**Searching films that contain hafnium for a chosen density of states near the Fermi level**

The task is to find, among 12 films that contain hafnium, a crystal whose density of states near the Fermi level is 0.69 states/eV per atom, to within 0.04 states/eV per atom. Each candidate is calculated in turn with PBE in Quantum ESPRESSO. Earlier calculations already give the mean nearest-neighbour distance of each candidate, as listed in the table below.

```
candidate         crystal structure                    film  mean nearest-neighbour distance (Å)
ZrHfTiN3(010)                  Imm2                   9.0 Å                                2.147
Hf3TiC2N2(110)                 P4mm                   9.1 Å                                2.160
ZrHf(10-10)                    R-3m                   6.4 Å                                3.005
HfNbC2(11-20)                 P-6m2                   8.0 Å                                2.177
Hf5CN4(110)                    I4/m                  15.3 Å                                2.206
HfVAs(001)                        –  7 Å, As at the surface                                2.643
Hf2Nb3(010)                    Fmmm                   9.8 Å                                2.810
HfNb3N4(100)                   Imm2                   4.5 Å                                2.044
ZrHfSi4(100)                   Pmma                   5.5 Å                                2.542
Zr2HfAl3Ni3(010)               Amm2                  17.8 Å                                2.563
Zr2Hf3(001)                    C2/m                  14.5 Å                                3.089
Hf3CN2(10-10)                 P-3m1                  11.2 Å                                2.176
```

Earlier results for films that contain hafnium show that those with a larger mean nearest-neighbour distance mostly have a higher density of states near the Fermi level, and this guides the choice of candidates. The first candidate is ZrHf(10-10), with a density of states near the Fermi level of 1.35 states/eV per atom. This is too high, so a crystal with a smaller mean nearest-neighbour distance comes next: ZrHfSi4(100), with 2.542 Å. It gives 0.48 states/eV per atom. A straight line through the last two results puts the target at a mean nearest-neighbour distance of about 2.654 Å. Of the remaining candidates, HfVAs(001) comes nearest, with 2.643 Å, and gives 0.67 states/eV per atom. With this result the search ends: this crystal is the one that was looked for.